Finding the biaxial strain in the (001) plane that gives CaMnBiAs (I4/mmm) a chosen maximum atomic spin moment

Calculations with PBE in VASP 6.6.1 are used to find the biaxial strain in the (001) plane at which the maximum atomic spin moment of CaMnBiAs (I4/mmm) comes to 3.58 μB, within 0.01 μB. The available runs cover 0, +1.5, +3 and +4.5 % and nothing in between.

A first run at +4.5 % returns 3.63 μB.

An extreme setting was tried first, and the result was too high. The settings on the far side of it do not exist, so the search turns to +1.5 %. This run gives 3.58 μB. With the target reached within the tolerance, no further runs are needed. In total the search took two runs.